In this section, the biaxial strain in the (001) plane was sought at which the density of Cu2SnS3 (Cc) reached 4.64 g/cm³ to within 0.01 g/cm³. The runs were made with r2SCAN in GPAW. Only the settings -2.4, -1.2, 0, +1.2 and +2.4 % were open to calculation.

The search began at 0 %, where the value came out at 4.71 g/cm³.

The current result was too high. As stretching a crystal usually lowers its density, the setting was moved to +1.2 %, where the value came out at 4.64 g/cm³. With this value inside the tolerance, the search was complete after two runs.